Identifying a crystal with a specified minimum direct gap among crystals of two elements

The aim was to find which of 10 crystals of two elements has a minimum direct gap of 3.509 eV, within 0.200 eV. Candidates were calculated one after another using G0W0@PBE in ABINIT 10.8.3. All structures were first relaxed with r2SCAN, a method other than the one used here. The mean atomic mass of each candidate is already known and is listed below.

```
candidate             mean atomic mass (u)
NaCl (rock salt)                      29.2
CaO (rock salt)                       28.0
SrCl2 (Pnnm)                          52.8
SrS (rock salt)                       59.8
Rb2Te (antifluorite)                  99.5
AlP (zinc blende)                     29.0
HgSe (P3_221)                        139.8
AgBr (rock salt)                      93.9
GaP (zinc blende)                     50.3
MgTe (wurtzite)                       76.0
```

For crystals of two elements, earlier results indicate that the minimum direct gap is mostly smaller where the mean atomic mass is higher. The choice of candidates follows this trend. We started with NaCl, which gave 8.133 eV. The value was too high. The next candidate, AgBr, has a higher mean atomic mass of 93.9 u, and it gave 3.727 eV. A straight line through the last two results puts the target at a mean atomic mass of about 97.1 u. Of the remaining candidates, Rb2Te comes nearest, at 99.5 u, and it gave 3.571 eV. It is therefore the crystal that was looked for. The search required three runs.